The question considered here is the thickness of a film with (10-10) faces at which CoS (NiAs type) attains a density of states near the Fermi level of 1.087 states/eV per atom, with a tolerance of 0.010 states/eV per atom. Calculations with rev-vdW-DF2, carried out in CP2K, are used to answer it. The geometries were not optimized with the present method. They had been relaxed with r2SCAN in advance. Calculations are available only at 5.7, 8.6, 11.4 and 14.3 Å.

Starting at 14.3 Å, the calculation gives 0.853 states/eV per atom. A value that is too low at the very edge of the range leaves only one direction open. Accordingly, 11.4 Å is tried next, with a result of 0.864 states/eV per atom.

The change was in the right direction, though insufficient. Continuing further, a run at 8.6 Å gives 0.974 states/eV per atom. The target has not yet been reached, although the last step went the right way. The next calculation is carried out beyond the previous setting, at 5.7 Å, giving 1.081 states/eV per atom. This is within the tolerance of the target, and the search ends here.

For reference, all runs are collected in the table below in chronological order.

| thickness (Å) | DOS within 0.2 eV of the Fermi level (states/eV per atom) |
|---|---|
| 14.3 | 0.853 |
| 11.4 | 0.864 |
| 8.6 | 0.974 |
| 5.7 | 1.081 |